**Screening crystals that contain iron for a target Fermi velocity**

Here we look for a crystal among 13 crystals that contain iron with a Fermi velocity of 2.26 ×10⁵ m/s, within 0.09 ×10⁵ m/s, calculating the Fermi velocity with revTPSS in VASP candidate by candidate. Before these calculations, all structures had been relaxed with PBEsol.

To guide the choice, the mean atomic mass is known for all candidates:

```
candidate  structure  mean atomic mass (u)
MnFe2Co       P4/mmm                  56.4
FePt            R-3m                 125.5
GaFe2Au      Heusler                  94.6
Fe2CoNi       P4/mmm                  57.3
Fe2CoNi         P3m1                  57.3
MnFe            Cmme                  55.4
FeCo3           R-3m                  58.2
FeCoPt2       P4/mmm                 126.2
FeCoNi          I4mm                  57.8
VFe2       CdI2 type                  54.2
Fe2GeP         P-6m2                  53.8
FeNiPd2         P2/m                  81.8
FeCoPt          Imm2                 103.3
```

Earlier results for crystals that contain iron show that those with a higher mean atomic mass mostly have a higher Fermi velocity, which helps guide the choice. First up is FeCoPt2, with a result of 4.83 ×10⁵ m/s. To bring the value down, a crystal with a lower mean atomic mass is needed. Fe2GeP, with a mean atomic mass of 53.8 u, gives 2.28 ×10⁵ m/s. This is the crystal that was being looked for, so the search ends here.